### Tuning the volume per atom of Ni4Si3Ge (Amm2) by biaxial strain in the (001) plane

We search for the biaxial strain in the (001) plane that brings the volume per atom of Ni4Si3Ge (Amm2) to 11.34 Å³. The tolerance is 0.02 Å³. All runs use LDA in CP2K 2026.2. Runs are possible only at -0.75, 0, +0.75 and +1.5 %.

At −0.75 %, the first run yields 11.22 Å³. The current value is too low. The next setting follows from physics, because stretching a crystal usually gives it more volume. We choose 0 %. It yields 11.33 Å³. This is within the tolerance of the target, 11.34 Å³. The search ends here, after two runs.